### Finding a given minimum direct gap among crystals of space group P-4m2

The question is which of 14 crystals of space group P-4m2 has a minimum direct gap of 5.38 eV, within 0.20 eV. The minimum direct gap is calculated with r2SCAN0 in VASP 6.6.1, one candidate at a time. All structures were first relaxed with PBEsol, and the properties were then calculated on those geometries. The mean atomic mass of every candidate is already known and is listed below.

```
candidate,mean atomic mass (u)
HgZnTe2,130.3
AlBN2,16.5
In6SbAs2P3,87.8
ZrTiO4,33.8
NbAlO4,30.6
ScNbO4,33.6
ZnCdTe2,108.2
AlInP2,50.9
GaInAs2,83.6
AlBAs2,46.9
ScTaO4,48.3
Sc2AlInN4,36.0
MgZnTe2,86.2
TaAlO4,45.3
```

Among crystals of space group P-4m2, a higher mean atomic mass has generally gone together with a smaller minimum direct gap in earlier results, which helps to decide which candidate to try. The search opens with NbAlO4, for which the result is 4.76 eV. Since the result lies below the target, the next candidate should have a lower mean atomic mass. The crystal AlBN2, with 16.5 u, gives 5.50 eV. With this the result falls inside the tolerance, which identifies the crystal that was looked for.